The biaxial strain in the (010) plane at which the density of KScSn2O6 (Pmm2) reaches 4.83 g/cm³, within 0.01 g/cm³, is sought here by calculations with PBE in VASP 6.6.1. The settings considered here are restricted to -1.5, -0.75, 0, +0.75 and +1.5 %.

An initial run is made at 0 % and results in 4.93 g/cm³. It is known that stretching a crystal usually lowers its density. With the current value too high, the calculation was therefore repeated at +1.5 %, which yielded 4.83 g/cm³. With this value, the target of 4.83 g/cm³ is met within the tolerance, so the search was ended after two runs.